Calculations with GFN1-xTB in tblite are used to find which of 8 crystals of space group I-4m2 that contain phosphorus has a longitudinal speed of sound of 5.4 km/s, within 0.1 km/s. They are made for one candidate at a time.

The following table gives, for each candidate, the volume per atom obtained in earlier calculations.

```
candidate	volume per atom (Å³)
Al5AsP4	21.5
Al3AsP2	21.5
Ga3AsP2	23.0
AlGa2P3	22.1
AlGa2AsP2	22.5
In3AsP2	27.0
Al2In3P5	24.4
AlIn2AsP2	24.8
```

In earlier results for crystals of space group I-4m2 that contain phosphorus, the crystals whose volume per atom is larger mostly have a longitudinal speed of sound that is lower. This trend guides the choice. The first candidate is AlIn2AsP2, whose longitudinal speed of sound comes out as 4.7 km/s. Since the value is too low, the next candidate is Ga3AsP2, with a smaller volume per atom of 23.0 Å³. Its result is 5.2 km/s. Too low. Following the rule of thumb, we choose AlGa2AsP2, whose volume per atom of 22.5 Å³ is smaller, and find 5.5 km/s. This crystal satisfies the search, which ends here after three runs.